Out of 11 crystals that contain selenium, I wanted one whose volume per atom came to 14.4 Å³ within 0.3 Å³. I ran PET-OMat-S calculations in UPET, one candidate after another. For every candidate the mean atomic mass was already available, as listed below.

| candidate | structure | mean atomic mass (u) |
|---|---|---|
| HfSnTe2Se2 | C2 | 118 |
| Hg2SeS | Cm | 128 |
| Zn3CdSe4 | P-4m2 | 78 |
| KCu2Se2 | I4/mmm | 65 |
| MgSe2 | Pa-3 | 61 |
| TiSeSN2 | I-4m2 | 37 |
| Pb3SeS2 | P2/m | 127 |
| Mg3HgSeS3 | P3m1 | 56 |
| CaMgSc4Se8 | F-43m | 63 |
| MnCuAgSnSe4 | I-4 | 83 |
| MgCuSe2 | R3m | 61 |

For crystals that contain selenium, a higher mean atomic mass had mostly gone with a larger volume per atom in earlier results. I chose candidates with that in mind.

1. First I calculated CaMgSc4Se8. Its volume per atom was 26.6 Å³.
2. Since the value was too high, I went for TiSeSN2, with a lower mean atomic mass of 37 u. It came out at 14.6 Å³.

That was within the tolerance of the target, so this crystal was the one I was looking for.